### Searching films that contain cadmium for a target ionisation energy

The task is to find, among 11 films that contain cadmium, one with an ionisation energy of 6.03 eV within 0.04 eV. Candidates are calculated one after another using r2SCAN in VASP 6.6.1. From previous calculations we already know the mean nearest-neighbour distance of each candidate. These values are collected in the following table.

```
candidate,crystal structure,film,mean nearest-neighbour distance (Å)
CdSb2(100),Pna2_1,11.3 Å,2.806
CdHgSeS(11-20),R3m,6.4 Å,2.533
Cd2TeSe(100),P4/nmm,8.3 Å,2.644
Cd2PI(11-20),P3m1,8.7 Å,2.579
ZnBeCdSe3(11-20),P3m1,4.0 Å,2.299
CdSe(110),zinc blende,8.6 Å,2.605
ZnCd2Te2Se(010),Imm2,8.8 Å,2.635
BeCd4Te3Se2(010),Cm,6.5 Å,2.534
CdSnP2(110),I-42d,4.2 Å,2.454
CdHgS2(100),Pca2_1,7.2 Å,2.460
CdS(10-10),NiAs type,9.9 Å,2.689
```

Previous work on films that contain cadmium shows that a larger mean nearest-neighbour distance mostly comes with a lower ionisation energy, which gives us a sensible order in which to try the candidates.

We start with ZnCd2Te2Se(010). Its ionisation energy is calculated to be 5.48 eV. Since the value is too low, we try CdHgS2(100), whose mean nearest-neighbour distance is smaller at 2.460 Å. The result is 6.05 eV. As this falls within the tolerance, the search ends with this crystal, after two runs in total.